**Search for a target maximum zone-centre phonon frequency without LO shift among crystals that contain tantalum**

To find which of 10 crystals that contain tantalum reaches a maximum zone-centre phonon frequency without LO shift of 775.06 cm⁻¹ to within 20.00 cm⁻¹, candidates were calculated in turn using vdW-DF-C09 as implemented in SIESTA. The table below gives the known mean atomic mass of every candidate.

```
candidate,mean atomic mass (u)
TaPb2BiO6 (Pmna),90.03
TaNbN2 (P-6m2),75.47
TaTe2 (P6_3/mmc),145.38
TaSe2 (P6_3/mmc),112.96
TaS2 (P6_3/mmc),81.69
TaS2 (CdI2 type),81.69
TaP (WC type),105.96
Ta2RuRe (Heusler),162.29
Ba2TaAlO6 (Fm-3m),57.86
Li2TaNbO6 (R-3),38.37
```

In earlier results for crystals that contain tantalum, the maximum zone-centre phonon frequency without LO shift mostly falls as the mean atomic mass rises, and this relation guided which candidate came next.

Starting with TaNbN2, the calculation gives a maximum zone-centre phonon frequency without LO shift of 663.28 cm⁻¹. This is too low, so a crystal with a lower mean atomic mass is taken next: Ba2TaAlO6, with a mean atomic mass of 57.86 u. It gives 781.46 cm⁻¹. Its result meets the target of 775.06 cm⁻¹ within the tolerance, which identifies it as the crystal sought.